Using PBE in ABINIT, we look for the pressure at which BaHfO2F2 (R3m) has a lattice parameter a of 3.850 Å, give or take 0.002 Å. We can only run the calculation at 0, 1.5, 3 and 4.5 GPa.

We start at 0 GPa, which gives 3.884 Å.

So far the result is too high. We know that pressure usually shortens the lattice parameters, and that points the search toward 3 GPa. The run with 3 GPa gave 3.850 Å. That is within the tolerance, so the search stops here.